# Tuning the pressure to reach a chosen volume per atom for CuAg2Sn (P3m1)

Task: find the pressure that gave CuAg2Sn (P3m1) a volume per atom of 16.83 Å³, to within 0.07 Å³. The calculations were done with r2SCAN in VASP. The available settings were 0, 2, 4, 6 and 8 GPa, and no calculations were made between or beyond them.

Starting at 0 GPa, we found 18.22 Å³. Given a value that was too high, and given that pressure lowers the volume per atom, the search moved to 2 GPa. The calculation returned 17.78 Å³.

Drawing a straight line through the last two results, we estimated the target at about 6.3 GPa. We ran at 6 GPa, the nearest available setting, and obtained 17.12 Å³. A straight line through the last two runs reached the target at about 7.8 GPa. The nearest available setting was 8 GPa, which gave 16.84 Å³. This fell within the tolerance, so the search was complete after four runs.

All runs from this exercise are collected in the following table in the order in which they were made.

| pressure (GPa) | volume per atom (Å³) |
|---|---|
| 0 | 18.22 |
| 2 | 17.78 |
| 6 | 17.12 |
| 8 | 16.84 |